The aim is to find the biaxial strain in the (010) plane at which the mean nearest-neighbour distance of TaNbP2 (C2) reaches 2.5401 Å, within 0.0006 Å. Calculations with PBE in VASP are used to answer this. Calculations are available only at the settings -1, -0.5, 0, +0.5 and +1 %.

At +0.5 %, the first calculation yields 2.5379 Å. At this stage the value was too low. It is known that stretching a crystal usually moves its atoms apart. The search therefore turned to +1 %, and the result was 2.5403 Å.

The result falls within the tolerance, which ends the search after two runs. Exactly 2.5401 Å would correspond, by interpolation between the runs, to about +0.958 %.